### Searching crystals of space group P3m1 for a chosen mean nearest-neighbour distance

To find which of 12 crystals of space group P3m1 reaches a mean nearest-neighbour distance of 1.9272 Å, to within 0.0300 Å, the candidates go through revPBE+D3(BJ) calculations in VASP one at a time.

For each candidate, the table below gives its mean atomic mass, which is known beforehand.

| candidate | mean atomic mass (u) |
|---|---|
| BaAlSiH | 48 |
| Bi2TeSe | 156 |
| Ge3Sn | 84 |
| Si3GeO8 | 24 |
| Ge3Pb | 106 |
| MgZnO2 | 30 |
| MgZn5O6 | 37 |
| SiGe3 | 61 |
| CaZn5O6 | 39 |
| Al2Ga3InSb6 | 92 |
| Al2Ga3InN6 | 38 |
| SrGaGeH | 58 |

Among crystals of space group P3m1, a higher mean atomic mass has mostly gone with a larger mean nearest-neighbour distance in earlier results, and the search uses this to pick candidates.

1. The first candidate is Ge3Sn, with a mean nearest-neighbour distance of 2.5355 Å.
2. The value is above the target, so the next choice is Si3GeO8, with a lower mean atomic mass of 24 u, and it gives 1.6235 Å.
3. The last two results, taken along a straight line, suggest a mean atomic mass of about 44 u. Among the remaining candidates, BaAlSiH with 48 u lies closest. Its result is 2.1288 Å.
4. A linear estimate from the last two results points to a mean atomic mass near 38 u. The closest remaining candidate is Al2Ga3InN6, with 38 u, and its result is 1.9343 Å.

That is close enough to the target to end the search, after four runs, with this crystal.